To find a crystal among 11 crystals that contain tantalum with a Debye temperature of 560.02 K (within 8.00 K), I calculated candidates one at a time using PET-OMat-S in UPET.

Earlier calculations give the volume per atom of every candidate, listed below.

```
candidate,volume per atom (Å³)
TaN (NiAs type),10.92
Zr3TaC4 (Pm-3m),12.51
HfTa2C3 (Immm),11.60
Hf2Ta2NbCN4 (Cm),11.38
ZrTaSiGe (Pmm2),17.60
TaNbMo2P4 (Pmm2),15.28
Ta3Nb3C2N4 (C2),11.85
TaNb2C3 (P2/m),11.36
TaNi6Si3Ge3 (P-6m2),12.73
Ta3Nb3C2N4 (Pmm2),11.23
TaIr3 (Cu3Au type),15.11
```

For crystals that contain tantalum, earlier results suggest that a larger volume per atom usually comes with a lower Debye temperature, so the choice follows that trend.

1. I began with TaNbMo2P4 and got a Debye temperature of 517.70 K.
2. Too low. Moving to a smaller volume per atom, the next candidate is TaIr3 at 15.11 Å³, giving 413.83 K.
3. That moved away from the target for TaIr3, so the rule based on volume per atom clearly has limits. Since the result is below the target, I picked Ta3Nb3C2N4 (C2), with a smaller volume per atom of 11.85 Å³, and got 561.21 K.

With that, the search is over, since this crystal meets the target within tolerance.